The pressure that gives GeSb2S4 (I-4m2) a chosen density

At which pressure does the density of GeSb2S4 (I-4m2) come to 4.515 g/cm³, within 0.007 g/cm³? Calculations with PBE in CP2K 2026.2 answer this. Runs are possible at 0, 0.5, 1, 1.5 and 2 GPa only.

Starting at 0 GPa, the calculation gives 4.401 g/cm³. The value so far is too low. Since pressure raises the density, the search moves to 0.5 GPa, which gives 4.440 g/cm³. The last two runs, joined by a straight line, point to about 1.46 GPa. The search takes 1.5 GPa, the nearest available, and obtains 4.515 g/cm³. This result is close enough to 4.515 g/cm³, and the search ends after three runs.